Which of the crystals of four elements has the minimum direct gap we are after

The question was which of 9 crystals of four elements has a minimum direct gap of 1.871 eV, within 0.060 eV. I calculated the minimum direct gap one candidate at a time with PBE in CP2K 2026.2. Here is the mean nearest-neighbour distance for each candidate, taken from earlier calculations:

```
candidate,structure,mean nearest-neighbour distance (Å)
Y2AlGa2N5,I-4m2,2.05
NbPb2AsO6,Amm2,1.96
CaGaGeH,P3m1,2.11
Ca2HfPbO6,I4/m,2.16
Al2Ga2InAs5,R3m,2.51
InBSbP,P3m1,2.22
ScAl2Ga3As6,P3m1,2.51
ScTaPb2O6,Pmm2,2.06
YGa2InN4,P-42m,2.07
```

Earlier results for crystals of four elements show that those with a larger mean nearest-neighbour distance mostly have a smaller minimum direct gap, so I used that to guide the choice.

CaGaGeH came first and gave 0.735 eV.

With the result too low, NbPb2AsO6 came next because of its smaller mean nearest-neighbour distance (1.96 Å). It gave 1.911 eV.

That matches the target of 1.871 eV, so the search among the crystals ended here after two runs.